Which of 13 crystals of four elements has an effective electron mass of 0.647 mₑ, within 0.040 mₑ? The effective electron mass is calculated with mBJ in VASP, one candidate at a time. Structure relaxation was done separately, with r2SCAN.

Earlier calculations give the minimum direct gap for each candidate. The values are listed below.

```json
[
  {"candidate": "Y2GaIn3N6", "structure": "Cm", "minimum direct gap (eV)": 2.148},
  {"candidate": "Al2GaB3N6", "structure": "P3m1", "minimum direct gap (eV)": 4.597},
  {"candidate": "ScTaPb2O6", "structure": "C2/m", "minimum direct gap (eV)": 3.507},
  {"candidate": "BaHfGa2O6", "structure": "P4/mmm", "minimum direct gap (eV)": 3.693},
  {"candidate": "Al3Ga3SbAs5", "structure": "Cm", "minimum direct gap (eV)": 1.310},
  {"candidate": "BaZr2PbO6", "structure": "P4/mmm", "minimum direct gap (eV)": 4.513},
  {"candidate": "Sr3Zr2HfO9", "structure": "P4/mmm", "minimum direct gap (eV)": 4.822},
  {"candidate": "Mg2ZrHfO6", "structure": "P4/mmm", "minimum direct gap (eV)": 3.439},
  {"candidate": "RbAlC2O6", "structure": "R-3", "minimum direct gap (eV)": 7.190},
  {"candidate": "NaLiY2Se4", "structure": "Cm", "minimum direct gap (eV)": 2.141},
  {"candidate": "ScAl3In4N8", "structure": "Pm", "minimum direct gap (eV)": 1.975},
  {"candidate": "HfSi2GeO8", "structure": "P-1", "minimum direct gap (eV)": 4.647},
  {"candidate": "TiTeH2O6", "structure": "R-3", "minimum direct gap (eV)": 3.496}
]
```

The choice is guided by earlier results. For crystals of four elements, a larger minimum direct gap mostly means a larger effective electron mass.

ScTaPb2O6 is calculated first and gives 0.376 mₑ.

This is too low. The next candidate should have a larger minimum direct gap. BaZr2PbO6, at 4.513 eV, gives 0.674 mₑ.

BaZr2PbO6 meets the target with 0.674 mₑ. That took two runs.